In this example we search 11 crystals of space group Amm2 for one with an effective hole mass of 0.35 mₑ, within 0.05 mₑ. Each candidate's effective hole mass is calculated in turn with r2SCAN in VASP. Before these calculations, the crystal structures were relaxed with a different method, PBE.

Before we begin, it helps to look at the minimum direct gap of each candidate, known from earlier calculations.

```
candidate,minimum direct gap (eV)
HfGeO3,3.4
NaLaHf2S6,1.8
Mg2Cd2Te3Se,1.6
Zn3CdTe4,1.3
Zn3CdS4,2.1
Ga3AlAs4,0.8
ZnBe3O4,4.1
ScNbSn2O6,2.8
KLaZr2O6,4.1
KScHf2O6,4.1
Al4AsP3,1.8
```

We can use earlier results for crystals of space group Amm2 here: those with a larger minimum direct gap mostly have a larger effective hole mass, so this guides the choice. The first candidate is Ga3AlAs4. Its effective hole mass comes out as 0.12 mₑ. We are below the target, so we go to Zn3CdTe4, whose minimum direct gap is larger at 1.3 eV. This gives 0.22 mₑ. That is too low, so we pick a crystal with a larger minimum direct gap: Mg2Cd2Te3Se, whose minimum direct gap is 1.6 eV. It gives 0.34 mₑ. This lies within the tolerance, so we have found our crystal after three runs.